### Si3GeO8 (C2/m): setting the volume per atom through the choice of biaxial strain in the (100) plane

I searched for the biaxial strain in the (100) plane that gives Si3GeO8 (C2/m) a volume per atom of 8.754 Å³, accepting a deviation of 0.030 Å³. All runs used rigid-ion Morse with LAMMPS. The available settings are limited to -3, -1.5, 0, +1.5 and +3 %, so the answer has to be taken from among these.

At 0 %, the calculation gives 8.611 Å³. Because stretching a crystal usually gives it more volume, and the current value is too low, the appropriate next step is +3 %. The run there gives 8.917 Å³. Linearly, the target would be reached at about +1.4 %. The nearest setting available is +1.5 %, and it yields 8.763 Å³. That is close enough to the target of 8.754 Å³, and the search concludes after three runs.